The aim is to find, among 11 crystals of three elements, one with a mean nearest-neighbour distance of 2.941 Å, within 0.030 Å. We calculate the mean nearest-neighbour distance for one candidate at a time with SevenNet-l3i5+D3(BJ) in SevenNet.

Here is the mean atomic mass of every candidate, known beforehand:

| candidate | structure | mean atomic mass (u) |
|---|---|---|
| Si5GeN8 | Cc | 23.22 |
| NaLiO | half-Heusler | 15.31 |
| CuAgCl2 | P3m1 | 60.58 |
| MgZn3S4 | Pmc2_1 | 43.59 |
| WMoSe4 | P2_1/m | 99.28 |
| LaAlO3 | cubic perovskite | 42.78 |
| ZrHfS4 | P2/m | 66.33 |
| AlCuF4 | Cmmm | 27.75 |
| W2SeS3 | P3m1 | 90.47 |
| Sb2Te2Se | C2/m | 115.54 |
| Ga2SeS | P6_3mc | 62.62 |

Earlier results for crystals of three elements show that those with a higher mean atomic mass mostly have a larger mean nearest-neighbour distance. This helps decide which candidate to try next.

The search begins with Ga2SeS, at 2.412 Å. That is too low, so next comes a crystal with a higher mean atomic mass: Sb2Te2Se, at 115.54 u. It gives 2.933 Å. This is the crystal the search was after, found after two runs.